### In-plane stress of Ta2NbN3 (R32) as a function of biaxial strain in the (10-10) plane

This section searches for the biaxial strain in the (10-10) plane that gives Ta2NbN3 (R32) an in-plane stress of 11.721 GPa, with a tolerance of 1.000 GPa. All runs use LDA, as implemented in VASP. The available settings are limited to -1.6, -0.8, +0.8 and +1.6 %.

At -1.6 %, the first run yields -13.803 GPa. It is known that more stretching needs more tensile stress. With the value so far too low, the search moves to -0.8 %, which yields -6.902 GPa. A straight line through the last two runs reaches the target at about +1.36 %. The nearest available setting is +1.6 %, which gives 12.346 GPa. This run is within the tolerance, and the search concludes after three runs.